The aim was to find the biaxial strain in the (001) plane at which the volume per atom of Ta10SiGe5 (Fmm2) reached 15.925 Å³, within 0.040 Å³. This was done with PBEsol calculations in VASP 6.6.1. Runs were possible at -1.2, 0, +1.2 and +2.4 % and at no intermediate or further settings.

The search began at 0 %, which gave 16.180 Å³. The value so far was too high. Since stretching a crystal usually gives it more volume, the next run used -1.2 %, which gave 15.941 Å³. The run at -1.2 % gave 15.941 Å³, which met the target of 15.925 Å³ after two runs in all.